Finding the pressure that gives AlGaPN (R3m) a desired mean nearest-neighbour distance

We want to find the pressure at which AlGaPN (R3m) has a mean nearest-neighbour distance of 2.0102 Å, to within 0.0020 Å, using PET-MAD-S 1.6 calculations in UPET. Calculations are available only at the following settings: 0, 2.5, 5 and 10 GPa.

At 0 GPa, the first run gives 2.0328 Å. The value so far is too high. Since pressure usually brings the atoms closer together, the next setting to try is 5 GPa, which gives 2.0090 Å. That is close enough to the target of 2.0102 Å, and the search stops. Interpolated between the runs, the setting for exactly 2.0102 Å is about 4.75 GPa.